Search over biaxial strain in its plane for a set maximum zone-centre phonon frequency without LO shift of NbSeS (single layer)

Goal for NbSeS (single layer): find the biaxial strain in its plane that gives a maximum zone-centre phonon frequency without LO shift of 369.9 cm⁻¹, to within 2.0 cm⁻¹. Runs are done in VASP at the PBEsol level. Calculations are limited to 0, +1, +2 and +3 %.

Starting at +1 %, the calculation gives 365.2 cm⁻¹. The value is below the target. To learn the direction, +2 % is tried next and gives 357.0 cm⁻¹. Drawing a straight line through the two latest results points to roughly +0.4 %. At 0 %, the nearest setting, the value is 372.7 cm⁻¹. Between 0 % and +1 % the result passes 369.9 cm⁻¹, yet both miss the tolerance. There is no setting in between. Best available: 0 %, giving 372.7 cm⁻¹. By a straight line between the two, the target would be reached at roughly +0.4 %.